A search was made for the biaxial strain in the (110) plane at which the maximum zone-centre phonon frequency without LO shift of GaInAsP (P-4m2) equals 333.21 cm⁻¹ to within 0.40 cm⁻¹, using PBE as implemented in VASP 6.6.1. Only the settings -3.6, -2.4, -1.2 and 0 % can be examined, as the runs are restricted to these values.

The value obtained at 0 %, the starting point, is 329.56 cm⁻¹. With the first run placed at one end of the range of settings and its result too low, the remaining candidates all lay on one side, and the following run, at -1.2 %, gave 333.22 cm⁻¹. This lies within the tolerance, and the search ended there.